Selection from lead-doped crystals on the basis of substitution energy

For a set of 9 lead-doped crystals, a candidate with a substitution energy of 4.0 eV, within 0.2 eV, was sought. The calculations were performed with MACE 0.3.16 and MACE-MPA-0, one candidate at a time.

For each candidate, the distance to the site's neighbours obtained in earlier calculations is summarized in the table below.

| candidate | crystal structure | defect | mean distance to neighbours (Å) |
|---|---|---|---|
| ZrTiN2 | P4/mmm | Pb-doped, cell of 32 atoms | 2.4446 |
| Al2Ga3InP6 | Pmm2 | Pb-doped, cell of 24 atoms | 2.6687 |
| GaInSe2 | – | Pb-doped, sheet, cell of 32 atoms | 2.8619 |
| GeSb2Te3Se | – | Pb-doped, sheet, cell of 28 atoms | 3.1857 |
| GaInTe2 | – | Pb-doped, sheet, cell of 36 atoms | 2.9605 |
| Hf3Sb | P6_3/mmc | Pb-doped, cell of 24 atoms | 3.1461 |
| Li2Mg | Cmcm | Pb-doped, cell of 36 atoms | 3.1586 |
| Cu2ZnSnSe4 | I-42m | Pb-doped, cell of 32 atoms | 2.8913 |
| Ti | P6/mmm | Pb-doped, cell of 36 atoms | 3.0268 |

The choice of the next candidate was based on earlier results for lead-doped crystals, according to which a larger distance to the site's neighbours is mostly accompanied by a lower substitution energy.

The search was started with Pb-doped Cu2ZnSnSe4, giving 0.7 eV.

As the value was too low, Pb-doped ZrTiN2 was taken next because of its smaller distance to the site's neighbours of 2.4446 Å. A value of 6.2 eV was obtained.

A straight line through the last two results put the target at a distance to the site's neighbours of about 2.6233 Å. Of the candidates left, Pb-doped Al2Ga3InP6 came nearest, at 2.6687 Å, and gave 2.3 eV.

The search was ended without a match after three runs. From the results obtained and the rule used to guide the search, the wanted crystal would be expected to have a distance to the site's neighbours between 2.4446 Å and 2.6687 Å, but none of the untried candidates falls within this interval. The closest value was found for Pb-doped Al2Ga3InP6, at 2.3 eV.